Using the biaxial strain in the (001) plane to reach a given volume per atom for GaP (zinc blende)

Using UPET with PET-OMat-S+D3(BJ), we search for the biaxial strain in the (001) plane at which the volume per atom of GaP (zinc blende) equals 20.014 Å³ within 0.020 Å³. The runs are restricted to -0.75, 0, +0.75 and +1.5 %, and no other settings can be used.

A first run at 0 % yields 20.175 Å³.

At this stage the value is too high. We know that stretching a crystal usually gives it more volume, so we move to -0.75 % and obtain 20.004 Å³.

This is within the tolerance, so the search stops here.

Interpolated between the runs, the value of exactly 20.014 Å³ lies at about -0.706 %.